This exercise finds the strain along [100] under uniaxial stress giving MnNiSeS (Pmc2_1) a uniaxial stress of -0.34 GPa, within 0.04 GPa. All runs are PBEsol calculations in VASP. Only the settings -1, -0.5, +0.5 and +1 % are available for runs.

A first run at +1 % returns 0.36 GPa.

The value so far is too high. Since more stretching needs more tensile stress, the next run uses -0.5 %. It gives -0.17 GPa.

From the last two runs, a linear estimate gives roughly -0.98 %. The nearest setting is -1 %, with a result of -0.37 GPa.

The value is close enough to the target, so the search ends after three runs.